Calculations with rev-vdW-DF2 in VASP are used to find the share of In replaced by Ga at which In4Te2SeS (Cm) attains a mean nearest-neighbour distance of 2.50 Å, to within 0.01 Å. Runs can be carried out at 0, 25, 50, 75 and 100 %, and at no other setting.

Starting at 25 %, the calculation returns 2.65 Å. As the value exceeds the target and the direction of change is not yet known, a further run at 75 % is made. It yields 2.53 Å.

Because the previous step fell short, the setting is advanced to 100 %. The result is 2.50 Å. The run at 100 % gives 2.50 Å, which meets the target of 2.50 Å. The search required three runs.